The search covers 12 crystals of space group R3, with the aim of finding a transverse speed of sound of 3.397 km/s (tolerance 0.090 km/s). Candidates were calculated one after another with MACE-MPA-0 in MACE. The following table lists the known mean atomic mass of each candidate.

```
candidate    mean atomic mass (u)
LiTaNbAgO6                  48.47
LiAuIr2O6                   68.43
AlGa4In3O12                 42.12
Zn2SiSnO6                   37.35
Pt3RuSi3Ge                 105.40
Ni3RuSi3Ge                  54.25
AlGaBi2O6                   61.07
LaAl2GaO6                   35.86
LiHgAs3O6                   48.03
Na3AsH6O7                   15.41
ScAlGaBiO6                  44.66
Ni2CuTeO6                   40.45
```

Earlier results for crystals of space group R3 show that those with a higher mean atomic mass mostly have a lower transverse speed of sound. This trend guided the choice of candidates.

1. First, LiAuIr2O6 was calculated. The result is 2.099 km/s.
2. To raise the result, a candidate with a lower mean atomic mass was selected: LaAl2GaO6, with 35.86 u. It gives 3.791 km/s.
3. A straight line through the last two results puts the target at a mean atomic mass of about 43.44 u. Of the remaining candidates, ScAlGaBiO6 (44.66 u) comes nearest and gives 3.210 km/s.
4. The linear estimate from the last two results is a mean atomic mass of about 41.83 u. The closest remaining candidate is AlGa4In3O12, with 42.12 u, and it yields 3.426 km/s.

This crystal meets the criterion, and the search stops here.